The aim is to find the thickness of a film with (100) faces at which Ti3Al2Ga (C2/m) reaches a mean nearest-neighbour distance of 2.7712 Å, to within 0.0020 Å. We use SevenNet-0 calculations, run in SevenNet 0.13.0. The workflow supports runs at 4.2, 8.4, 12.6 and 16.9 Å and at no other settings.

At 4.2 Å, the first run gives 2.7276 Å.
A first run at the outermost setting gave a value that was too low. The only way to go from there is toward the other end, so we tried 8.4 Å next and got 2.7394 Å.
That moved in the right direction, though not far enough. The next run is at 12.6 Å, further on, and gives 2.7601 Å.
The last step went the right way but not far enough, so we go further, to 16.9 Å. That gives 2.7719 Å.
That falls within the tolerance, which finishes the search after four runs.